The density of YSc2Ga3N6 (P3m1) is to be brought to 6.122 g/cm³, within 0.010 g/cm³, by varying the pressure. Each run is a PBEsol calculation in VASP. Only the settings 0, 3, 6 and 9 GPa are available for runs.

The search starts at 6 GPa, which gives 6.209 g/cm³.

0 GPa is chosen next, because the value is too high and pressure raises the density. It gives 6.041 g/cm³.

A straight line through the last two runs reaches the target at about 2.9 GPa. The nearest available setting is 3 GPa, which gives 6.127 g/cm³.

This matches the target of 6.122 g/cm³ within the tolerance, so the search ends after three runs.